### Identification of a crystal with a given maximum atomic spin moment among films that contain selenium

The target is a maximum atomic spin moment of 3.668 μB, with a tolerance of 0.100 μB, and the candidates are 9 films that contain selenium. Their maximum atomic spin moment is calculated individually with PBEsol in VASP. Earlier calculations provide the mean nearest-neighbour distance for all candidates. These values are collected below.

| candidate | crystal structure | film | mean nearest-neighbour distance (Å) |
|---|---|---|---|
| ScMn2Se3(001) | – | 8 Å, Mn at the surface | 2.61 |
| V5Se2O8(100) | – | 11 Å, Se at the surface | 1.92 |
| CrCdSe2(11-20) | R3m | 8.3 Å | 2.49 |
| FeSe(11-20) | NiAs type | 5.6 Å | 2.31 |
| MnNi2Se3(001) | – | 8 Å, Ni at the surface | 2.39 |
| RbGdSe2(11-20) | R-3m | 6.3 Å | 2.93 |
| Cu3SeO2(101) | – | 8 Å, Se at the surface | 1.97 |
| Cr2SeO3(100) | – | 9 Å, Se at the surface | 1.92 |
| Cr5Se4O6(001) | – | 7 Å, Se at the surface | 1.91 |

In earlier results for films that contain selenium, the mean nearest-neighbour distance and the maximum atomic spin moment mostly rise together, a larger mean nearest-neighbour distance corresponding to a larger maximum atomic spin moment. This trend directs the search.

The search begins with RbGdSe2(11-20). Its maximum atomic spin moment is 6.770 μB.

Too high a result calls for a smaller mean nearest-neighbour distance. The candidate FeSe(11-20), at 2.31 Å, gives 1.745 μB.

The last two results, connected by a straight line, point to a mean nearest-neighbour distance of about 2.55 Å. The next candidate is therefore CrCdSe2(11-20), whose mean nearest-neighbour distance of 2.49 Å is closest. Its result is 3.604 μB.

With this result the search among the crystals is complete, after three runs.